### Determination of the pressure at which SiGe (wurtzite) attains a specified volume per atom

For SiGe (wurtzite), the pressure is to be found at which the volume per atom equals 18.5 Å³ within 0.2 Å³. Runs are made with PBEsol in the unnamed plane-wave code. No settings other than -2, -1, 0, 0.9, 2.1, 4.5, 9, 15, 22.5 and 30 GPa are available for runs.

The initial run is carried out at 4.5 GPa and gives 20.2 Å³. Because pressure lowers the volume per atom, a value that is too high indicates on which side the search should continue. Accordingly, 22.5 GPa is tried next, and 17.6 Å³ is obtained.

On a straight line through the last two results the target lies near 16.27 GPa. This is approximated by 15 GPa, which gives 18.5 Å³. Agreement with the target within the tolerance is reached, and the search is closed, three runs having been made.